To find the biaxial strain in the (110) plane that brings the mean nearest-neighbour distance of HfTiCu2Ge2 (I4mm) to 2.575 Å (within 0.002 Å), a series of PBEsol calculations was run in VASP 6.6.1. Only the following settings can be checked: 0, +1.2, +2.4 and +3.6 %.

At 0 %, the starting point, the result is 2.554 Å.

So far the value is too low, and stretching a crystal usually moves its atoms apart. On that basis +1.2 % is next. Outcome: 2.566 Å.

A straight line through the last two runs reaches the target at about +2.1 %. The nearest available setting is +2.4 %, which gives 2.576 Å.

This lies within tolerance of the target of 2.575 Å, and the search ends after three runs.

All runs described above are listed below in the order they were made.

\begin{tabular}{lr}
\hline
strain (\%) & mean nearest-neighbour distance (Å) \\
\hline
0 & 2.554 \\
1.2 & 2.566 \\
2.4 & 2.576 \\
\hline
\end{tabular}